## Target effective hole mass among crystals that contain oxygen

PBE calculations in VASP, one candidate at a time, seek an effective hole mass of 1.4 mₑ (within 0.1 mₑ) among 14 crystals that contain oxygen.

Values of minimum direct gap for the candidates, taken from earlier calculations:

\begin{tabular}{lrr}
\hline
candidate & structure & minimum direct gap (eV) \\
\hline
Sb2O3 & P-3m1 & 0.8 \\
BaTi2O5 & C2/m & 2.4 \\
CaHfTa2O8 & P2 & 4.1 \\
MgZnO2 & Pmmn & 2.0 \\
ZrPbSeO2 & P4/mmm & 1.2 \\
Ti2CdGeO6 & R3 & 1.8 \\
CaNb2Sn3O9 & P-3m1 & 2.1 \\
TiMoBi2O8 & C2 & 1.9 \\
HfGeO4 & Pmn2\_1 & 1.9 \\
ZrGeO4 & Cmmm & 1.3 \\
YTaSi2O8 & I-4 & 3.4 \\
CdSi2SnO7 & C2 & 2.8 \\
SnSiO4 & Pnc2 & 2.2 \\
MgZn7O8 & R3m & 0.8 \\
\hline
\end{tabular}

In earlier results for crystals that contain oxygen, the effective hole mass is mostly larger where the minimum direct gap is larger. Candidates are chosen accordingly. For BaTi2O5, the first candidate, the effective hole mass is 3.7 mₑ. Since the value is too high, the search moves to a smaller minimum direct gap: Sb2O3 (0.8 eV), giving 0.9 mₑ. A straight line through the last two points calls for a minimum direct gap of about 1.1 eV. ZrPbSeO2, whose minimum direct gap is 1.2 eV, comes nearest and gives 0.2 mₑ. The result for ZrPbSeO2 moved away from the target, against the rule of thumb, so minimum direct gap is not all that counts. The search goes on. Since the value is too low, the search moves to a larger minimum direct gap: SnSiO4 (2.2 eV), giving 1.9 mₑ. This is too high, so a crystal with a smaller minimum direct gap comes next: TiMoBi2O8, with 1.9 eV. It gives 1.2 mₑ. A linear estimate from the last two results places the target near a minimum direct gap of 2.0 eV. The closest remaining candidate is MgZnO2, at 2.0 eV, giving 1.4 mₑ. With the result inside the tolerance of the target, this crystal is the one sought. The search took six runs.